Calculations with MACE-MPA-0 in MACE serve to find the pressure that brings the density of Ti2AlAuO6 (P4/mmm) to 6.669 g/cm³, to within 0.020 g/cm³. Calculations are available only at 0, 3, 6, 9 and 12 GPa, so the answer must be chosen from these settings.

At 0 GPa, the starting point, the result is 6.193 g/cm³. It is known that pressure raises the density. The present value is too low, so the search moves to 6 GPa and obtains 6.437 g/cm³.

The last two points, joined by a straight line, meet the target at roughly 11.7 GPa. The closest available setting is 12 GPa, with a result of 6.656 g/cm³. With this result inside the tolerance, the search stops.